This section asks one question. What pressure gives CaMg2Sb2 (P-3m1) a shear modulus of 28.9 GPa, within 0.4 GPa? Runs with PET-OMAD-S in UPET settle it. Only the settings 0, 2, 4, 6 and 8 GPa are available for runs.

A first run at 0 GPa gives 26.6 GPa. The search started from an extreme setting. That run gave a value that was too low. All remaining settings therefore lie on one side. The next choice was 4 GPa, which gave 31.0 GPa.

By a linear estimate from the last two runs, the target lies near 2.1 GPa. The closest setting is 2 GPa. Its result is 29.2 GPa. This is within the tolerance, and the search ends.